Among 11 crystals of 5 elements, we look for one whose Debye temperature comes to 643.08 K, allowing 10.00 K. The Debye temperature is obtained with PET-OMat-S in UPET, candidate by candidate.

As a guide, the known mean atomic mass of each candidate is collected in the table that follows.

| candidate | structure | mean atomic mass (u) |
|---|---|---|
| Al2Ga2SbAs2P | Aem2 | 62 |
| InTlCu2Se2S2 | P-4 | 84 |
| MgCdWGeO6 | R3 | 49 |
| AlGa6In5Sb9As3 | Cm | 98 |
| ZnBeCd3Te4Se | C222 | 100 |
| TiNiWMoGe8 | Pm | 81 |
| YSc3AlInN6 | Cm | 37 |
| YSc2Ga2InN6 | Cm | 43 |
| AlGa2InSb3As | Cm | 90 |
| LaYRe4Si2C2 | Amm2 | 105 |
| Co2Ni4PtIrSi8 | Pm | 60 |

Previous results for crystals of 5 elements indicate that a higher mean atomic mass mostly comes with a lower Debye temperature. Candidates are chosen with this in mind.

We begin with InTlCu2Se2S2, which gives 219.99 K. This is too low, so a crystal with a lower mean atomic mass comes next: YSc3AlInN6, with 37 u. It gives 648.29 K. With this result inside the tolerance, the search among the crystals stops here.